Which biaxial strain in the (010) plane brings the maximum atomic spin moment of Fe7Pt (Cmmm) to 2.514 μB, give or take 0.006 μB? The answer comes from PBEsol calculations in VASP. At present, the runs are limited to -2, -1, 0, +1 and +2 %.

At +2 %, the starting run gives 2.625 μB. With the first run at an extreme setting and a result above the target, there is no room to go further out. The search continues with +1 % and obtains 2.603 μB. A straight line through the last two runs reaches the target at about −3.0 %. The nearest available setting is −2 %, which gives 2.513 μB. This is within the tolerance, so the search ends here.